Finding the share of Se replaced by S that sets the longitudinal speed of sound of MgSe (zinc blende)

This search looks for the share of Se replaced by S at which the longitudinal speed of sound of MgSe (zinc blende) comes to 4.590 km/s, within 0.090 km/s. Each run uses PET-OMat-S in UPET. Only the values 0, 25, 50 and 100 % can be sampled in the calculations.

The first run, at 100 %, gives 6.338 km/s. Run one used the outermost setting, and the value came out too high. The remaining settings are all on one side. The search moved to 50 %. This run gave 5.214 km/s. A straight line through the last two runs reaches the target at about 22 %. The nearest available setting is 25 %, which gives 4.821 km/s. From a straight line through the last two points, the target lies at about 10 %. The run at 0 % gives 4.557 km/s. This result lies close enough to the target of 4.590 km/s. The search stops after four runs.